**Which pressure gives Zr3PbO4F6 (Fm-3m) the wanted band gap**

At what pressure does the band gap of Zr3PbO4F6 (Fm-3m) reach 2.47 eV, within 0.01 eV? Calculations with PBEsol in Quantum ESPRESSO 7.5 answer this. The settings that can be computed are 0, 4, 8, 12 and 16 GPa.

The search starts at 0 GPa. The result there is 2.77 eV. The first run sat at the edge of the available settings. It came out too high. Settings on only one side are left to try. The run with 4 GPa gives 2.70 eV. A linear estimate from the last two runs puts the target near 17.1 GPa. The run is made at 16 GPa, the closest available setting. The result is 2.47 eV. That is within the allowed distance from 2.47 eV. The search is complete.